The question is which of 10 crystals of space group I-42m that contain oxygen has a density of 7.580 g/cm³, within 0.200 g/cm³. The density is calculated with r2SCAN in the unnamed code, one candidate at a time.

The search can draw on the mean atomic mass, which is known for every candidate:

| candidate | mean atomic mass (u) |
|---|---|
| Zn2AlAgO4 | 41.20 |
| Zr2GeSnO8 | 41.81 |
| SrSn2PbO6 | 62.82 |
| Be3HgO4 | 36.45 |
| KNa2AsO4 | 28.00 |
| GeSn3O8 | 46.40 |
| SrCaSn2O6 | 46.11 |
| Be3CoO4 | 18.75 |
| SrNb2PbO6 | 57.66 |
| Hf3NbO8 | 63.03 |

Within crystals of space group I-42m that contain oxygen, those with a higher mean atomic mass have mostly shown a higher density in earlier results, and the selection follows this rule.

The search opens with KNa2AsO4, at 3.128 g/cm³.

The value is too low, which points to a higher mean atomic mass. The next candidate, Hf3NbO8 at 63.03 u, gives 9.491 g/cm³.

The last two results, taken along a straight line, suggest a mean atomic mass of roughly 52.51 u. Among the candidates left, SrNb2PbO6 with 57.66 u is the closest match and gives 7.248 g/cm³.

Following a straight line through the two latest results, the target lies at a mean atomic mass near 58.45 u, so SrSn2PbO6 (62.82 u), the nearest remaining candidate, is tried and gives 7.809 g/cm³.

At this point the search is closed without a result. Its guiding rule and the values obtained so far require mean atomic mass between 57.66 u and 62.82 u. The untried candidates all lie outside this window. The nearest computed value was SrSn2PbO6's, at 7.809 g/cm³.